The question is which strain along [100] under uniaxial stress gives TiO2 (Pnma) a volume per atom of 16.671 Å³, within 0.010 Å³. It is answered by calculations with PBE, carried out in CP2K. Calculations are available only at the following settings: -4.5, -3, -1.5 and 0 %.

At 0 %, the first run yields 16.709 Å³. It is known that stretching a crystal usually gives it more volume. With the current value too high, the next run therefore uses -1.5 % and returns 16.676 Å³. This is within the tolerance, and the search ends after two runs.